Among 9 crystals that contain zirconium, we look for a band gap of 6.20 eV, give or take 0.20 eV. The candidates are calculated one after another using HSE06@PBE in GPAW 26.7.0. All calculations start from structures relaxed earlier with PBEsol.

The candidates and their mean atomic mass, which is known in advance, are as follows.

| candidate | mean atomic mass (u) |
|---|---|
| ZrHf3Se8 (P-4m2) | 104.87 |
| ZrSiO4 (Cmc2_1) | 30.55 |
| MgZr2PbS6 (Pmm2) | 60.63 |
| CaZrO3 (P4mm) | 35.86 |
| ZrHfSi2O8 (I-4) | 37.82 |
| Sr2ZrHfO6 (Pmm2) | 54.09 |
| Zr2HfSnSe8 (I-4) | 92.62 |
| Zr3HfSe8 (P-43m) | 90.33 |
| ZrHfS4 (P2_1/m) | 66.33 |

Among crystals that contain zirconium, a higher mean atomic mass has mostly gone with a smaller band gap in earlier results, which helps us decide what to try.

The search begins with MgZr2PbS6, which gives 2.54 eV. Too low. We move to ZrSiO4, whose mean atomic mass is lower at 30.55 u, and get 6.49 eV. A linear estimate from the last two results points to a mean atomic mass near 32.76 u. Among those left, CaZrO3 is closest with 35.86 u, and its result is 5.23 eV. After three runs, the search ends without a match. Judging by the results so far and the rule that guided the search, the crystal we want should have a mean atomic mass between 30.55 u and 35.86 u, but none of the untried candidates falls in that range. The closest result came from ZrSiO4, at 6.49 eV.